**Screening of crystals of space group P-31m for a target lattice thermal conductivity at 300 K**

Among 9 crystals of space group P-31m, a crystal with a lattice thermal conductivity at 300 K of 10.2 W/(m K), within 0.3 W/(m K), is sought. Candidates are calculated one after the other with PET-OMat-S in UPET. Each candidate is listed below with its mean atomic mass, which was known beforehand.

| candidate | mean atomic mass (u) |
|---|---|
| CdSb2O6 | 50 |
| CdP2O6 | 30 |
| CdAs2O6 | 40 |
| PbSb2O6 | 61 |
| SrBi2O6 | 67 |
| CaAs2O6 | 32 |
| SrSb2O6 | 47 |
| CaSb2O6 | 42 |
| HgAs2O6 | 50 |

In choosing candidates, use is made of earlier results for crystals of space group P-31m, in which a lower lattice thermal conductivity at 300 K was mostly found where the mean atomic mass was higher.

A first calculation was made for SrBi2O6, giving 4.6 W/(m K). To bring the result up, a candidate with a lower mean atomic mass is needed. The next calculation is for CaSb2O6, with a mean atomic mass of 42 u, and gives 10.1 W/(m K). The result matches the target, 10.2 W/(m K), and this crystal is accepted. The search is completed after two runs.